The question here is which of 11 crystals that contain bismuth has a band gap of 1.0 eV, within 0.1 eV. The band gap is calculated with PBE in Quantum ESPRESSO, one candidate at a time. Earlier calculations give the mean nearest-neighbour distance for every candidate, as follows:

```json
[
  {"candidate": "Ti3Bi4O12", "structure": "I4/mmm", "mean nearest-neighbour distance (Å)": 2.052},
  {"candidate": "Ca2TaBiO6", "structure": "I4/m", "mean nearest-neighbour distance (Å)": 2.126},
  {"candidate": "NaBi2", "structure": "cubic Laves", "mean nearest-neighbour distance (Å)": 3.522},
  {"candidate": "GaBi3O6", "structure": "R3", "mean nearest-neighbour distance (Å)": 2.135},
  {"candidate": "GaBiO4", "structure": "P3_121", "mean nearest-neighbour distance (Å)": 1.892},
  {"candidate": "NaBiSe2", "structure": "P4/mmm", "mean nearest-neighbour distance (Å)": 2.907},
  {"candidate": "Zr4Co4Bi3Sb", "structure": "P-43m", "mean nearest-neighbour distance (Å)": 2.667},
  {"candidate": "AlInBi2", "structure": "R-3m", "mean nearest-neighbour distance (Å)": 3.020},
  {"candidate": "Cr2BiSbO6", "structure": "R3", "mean nearest-neighbour distance (Å)": 2.086},
  {"candidate": "AlBi3O6", "structure": "R3", "mean nearest-neighbour distance (Å)": 2.075},
  {"candidate": "CsLaBi", "structure": "I4/mmm", "mean nearest-neighbour distance (Å)": 3.634}
]
```

Among crystals that contain bismuth, a larger mean nearest-neighbour distance has mostly gone with a smaller band gap in earlier results. That helped decide which candidate to try. Starting with CsLaBi, the result was 0.0 eV. That is too low, so the next candidate has a smaller mean nearest-neighbour distance: AlInBi2, with 3.020 Å. It gave 0.0 eV. Too low, so the search moved to a smaller mean nearest-neighbour distance. The next candidate, Zr4Co4Bi3Sb with 2.667 Å, gave 1.0 eV. That matches the target of 1.0 eV within the tolerance, so this is the crystal I was looking for. It took three runs to find it.